## Band gap of BN (single layer) as a function of share of N replaced by P, and where it meets the target

Using GLLB-SC in GPAW, I looked for the share of N replaced by P that brings the band gap of BN (single layer) to 1.52 eV, to within 0.08 eV. The relaxation of the structures was done separately, with PBEsol, before these calculations. Keep in mind that we can run it at 0, 33.3, 66.7 and 100 %, and at no other setting.

The first run, at 33.3 %, gave 3.76 eV.

That is too high, and from one run alone it isn't clear which way to go, so the second run was at 0 %. It gave 7.89 eV.

The linear estimate from the two latest runs is about 51 %. At 66.7 %, the nearest setting available, the result was 1.76 eV.

That is an improvement, but not yet enough, so the next setting was 100 %, further in the same direction. It gave 1.55 eV.

This result is close enough to 1.52 eV, so no further runs are needed. The search took four runs in total.